## Sifting through crystals that contain selenium for a given band gap

There are 10 crystals that contain selenium to choose from, and the target is a band gap of 2.783 eV, within 0.030 eV. Each candidate gets its own LDA calculation in Elk. These values rest on structures that had already been relaxed with a different method, PBEsol.

The table below lists the mean atomic mass of each candidate, known beforehand.

```
candidate             mean atomic mass (u)
CdHgTeSe (Pmm2)                      129.9
FeSe (NiAs type)                      67.4
CdSe (wurtzite)                       95.7
Ge2SnPbSe2S2 (P1)                     86.7
Cd4SeS3 (Pm-3m)                       78.1
GeSe (wurtzite)                       75.8
CdPbTeSe (R3m)                       131.5
Li2Se (antifluorite)                  31.0
MgGeSeS (R3m)                         52.0
ZnCdSe2 (P3m1)                        83.9
```

A useful pattern holds for crystals that contain selenium in earlier results: a higher mean atomic mass mostly comes with a smaller band gap.

The first candidate is CdPbTeSe, and its band gap comes out as 0.000 eV.

To bring the value up, a crystal with a lower mean atomic mass is chosen: Li2Se, at 31.0 u. It gives 2.790 eV.

This crystal fits, and the search ends here.